The aim of this search is to find the biaxial strain in the (110) plane at which the density of TiTaNbCo9 (P4mm) reaches 10.200 g/cm³, within 0.030 g/cm³. Each setting is checked by a calculation with PBEsol in VASP. No runs can be made between the listed settings, which are -1.5, 0, +1.5 and +3 %.

At 0 %, the starting point, the result is 10.408 g/cm³.

It is known that stretching a crystal usually lowers its density. With the value so far too high, the workflow continues on the side this indicates and calculates +1.5 %, which yields 10.194 g/cm³.

At +1.5 %, the value of 10.194 g/cm³ satisfies the target, so the search stops here after two runs.

Interpolation between the runs gives about +1.46 % as the setting for exactly 10.200 g/cm³.